To find the biaxial strain in the (010) plane for which the mean nearest-neighbour distance of NiGe (Pnma) is 2.3195 Å (within 0.0007 Å), I ran a series of r2SCAN calculations in the unnamed code. Only -0.8, 0, +0.8 and +1.6 % can be used as settings.

I started at 0 %, which gives 2.3242 Å. At this point the result was too high. It is known that stretching a crystal usually moves its atoms apart, so the next run used −0.8 % and gave 2.3192 Å. That is close enough to the target of 2.3195 Å, and no further runs were needed. Interpolated between the calculated points, the setting for exactly 2.3195 Å is roughly −0.752 %.